At which pressure does the lattice parameter b of Ge2Sn2Se3S (Pm) reach 3.9007 Å, within 0.0020 Å? I ran r2SCAN+rVV10 calculations in VASP 6.6.1 to find out. The settings we could run are 0, 1.5, 3 and 4.5 GPa. Nothing in between was computed.

Starting point 0 GPa, result 3.9125 Å. Pressure usually shortens the lattice parameters. Given that the value is too high, 1.5 GPa is the sensible next setting, and it gives 3.9019 Å. That meets the target of 3.9007 Å within the tolerance. The search is finished.